**Finding the biaxial strain in its plane that gives PbO (single layer) a target ionisation energy**

I wanted to find the biaxial strain in its plane at which PbO (single layer) has an ionisation energy of 4.59 eV, give or take 0.01 eV, and used PBE in VASP to get there. For this I'm restricted to runs at -2, -1, 0, +1 and +2 %.

At 0 % the first calculation gives 4.51 eV. That falls short of the target. With only one run the direction is unknown, so I checked −1 %, which gives 4.57 eV.

The last step helped but wasn't enough, so I went further to −2 %, which comes out at 4.64 eV. I ended up bracketing 4.59 eV between −2 % and −1 %. These are adjacent settings and neither gets within the tolerance. Of the two, −1 % comes closest at 4.57 eV, and linear interpolation puts the target at about −1.3 %.

For reference, this is the full list of runs, in the order they were done.

\begin{tabular}{lr}
\hline
strain (\%) & ionisation energy (eV) \\
\hline
0 & 4.51 \\
-1 & 4.57 \\
-2 & 4.64 \\
\hline
\end{tabular}